The volume per atom of ZnS (P6_3mc) as a function of strain along [0001] under uniaxial stress

We look for the strain along [0001] under uniaxial stress that brings the volume per atom of ZnS (P6_3mc) to 19.701 Å³, to within 0.009 Å³, calculating with Stillinger-Weber in LAMMPS 22 Jul 2025. Calculations were possible only at -1, 0, +1 and +2 %.

At 0 %, the first calculation gives 19.749 Å³.

The value so far is too high. Since stretching a crystal usually gives it more volume, the next setting should lie on the side that corrects this, so we try -1 %, which gives 19.702 Å³. That is close enough to the target of 19.701 Å³, and the search stops after two runs.